Ag3AsSe3 (R3c): adjusting pressure to reach a chosen lattice parameter c

Goal: find the pressure at which the lattice parameter c of Ag3AsSe3 (R3c) reaches 8.1164 Å, within 0.0400 Å. We run PET-MAD-S 1.6 calculations in UPET 0.3.1. The setup allows runs at 0, 1.5, 3, 4.5 and 6 GPa and at no other settings.

First run at 0 GPa: 8.7914 Å.

The value so far is too high. Since pressure usually shortens the lattice parameters, the next run moves to 1.5 GPa, which gives 8.4986 Å.

From the last two runs a straight line gives roughly 3.5 GPa. We take 3 GPa as the nearest setting. Result: 8.2962 Å.

The linear estimate from the last two runs points to 4.3 GPa. We run at 4.5 GPa, the closest setting we have, and get 8.1390 Å.

The value is close enough to 8.1164 Å, so the search closes after four runs.